For LiF (rock salt), the share of Li replaced by Na was sought at which the calculated lattice parameter a equals 4.49 Å within 0.02 Å. All runs used PBEsol in ABINIT. Runs are restricted to 0, 12.5, 62.5, 75 and 100 %.

At 62.5 %, the initial value is 4.44 Å.

To see which way to move from a value that is too low, the setting is changed to 75 %, where the result is 4.52 Å.

No available setting meets the target. Between the neighbouring settings 62.5 % and 75 % the results bracket 4.49 Å, but both lie outside the tolerance. Linear interpolation gives about 70 % for the target, and the closest result is that of 75 %, at 4.52 Å.